Target: a longitudinal speed of sound of 6.1 km/s, within 0.2 km/s, among 9 crystals of three elements. Each candidate is calculated separately with PET-OMAD-S in UPET. Table: mean nearest-neighbour distance of the candidates, from earlier calculations.

```
candidate         structure  mean nearest-neighbour distance (Å)
WSiN2                  P3m1                                 1.82
HfTi3N4               Pm-3m                                 2.15
InCuO2                 R-3m                                 1.91
Cd8CuPt3              Pm-3m                                 2.70
Al2PN                  P3m1                                 2.03
TiTaN2                P-3m1                                 2.15
BaSnO3     cubic perovskite                                 2.23
K3SbS3                  R3c                                 2.73
YAl2Si2               P-3m1                                 2.58
```

Earlier results for crystals of three elements show that those with a larger mean nearest-neighbour distance mostly have a lower longitudinal speed of sound. This guides the choice of candidates. K3SbS3 is taken first. Result: 3.3 km/s. Since the result falls short of the target, the search turns to HfTi3N4, whose mean nearest-neighbour distance is smaller, at 2.15 Å. Its result is 7.6 km/s. Since the result exceeds the target, the search turns to YAl2Si2, whose mean nearest-neighbour distance is larger, at 2.58 Å. Its result is 6.2 km/s. This meets the target within the tolerance, and the search among the crystals ends here.